At which pressure does the density of Cs2Pb2Br3Cl3 (P-4m2) reach 4.68 g/cm³? A deviation of 0.03 g/cm³ is allowed. The runs use r2SCAN in the unnamed plane-wave code. The settings at which a calculation may be performed are restricted to 0, 1, 2 and 4 GPa.

Start at 0 GPa. The result is 4.34 g/cm³.

So far the result was too low. It is known that pressure raises the density. That pointed to 2 GPa as the next setting. The run gave 4.67 g/cm³.

This result is within the tolerance. In total the search used two runs.